Band gap of MgSe (zinc blende) as a function of share of Mg replaced by Ca

PBEsol calculations in GPAW locate the share of Mg replaced by Ca that gives MgSe (zinc blende) a band gap of 2.437 eV, within 0.010 eV. Before these runs, r2SCAN relaxes each crystal structure. The available runs cover 0, 16.7, 66.7, 83.3 and 100 % and no settings in between.

A first calculation at 100 % returns 3.076 eV. The search opens at the extreme end of the range, and the result there is too high. That leaves settings on one side only. We run 66.7 % next and obtain 2.791 eV. The straight line through the two latest runs hits the target at about 25 %. We take 16.7 %, the nearest setting, and obtain 2.438 eV. This lies within the tolerance around the target of 2.437 eV, so the search stops after three runs.